We ask what biaxial strain in the (100) plane brings the volume per atom of Li2AgCl3 (Immm) to 18.752 Å³, allowing a deviation of 0.030 Å³. The answer is sought through calculations with PBEsol in SIESTA 5.4.2. It should be kept in mind that the available settings are restricted to 0, +0.8, +1.6 and +2.4 %, and no calculation can be performed between or beyond them.

The first run, at 0 %, gives 18.246 Å³.

It is known that stretching a crystal usually gives it more volume. With the current value too low, this fixes the side on which the search must continue, and the run with +0.8 % returned 18.405 Å³.

Drawing a straight line through the last two points, one expects the target near +2.55 %. The run at +2.4 %, the nearest setting to this, yields 18.747 Å³.

With this value inside the tolerance, the search comes to an end.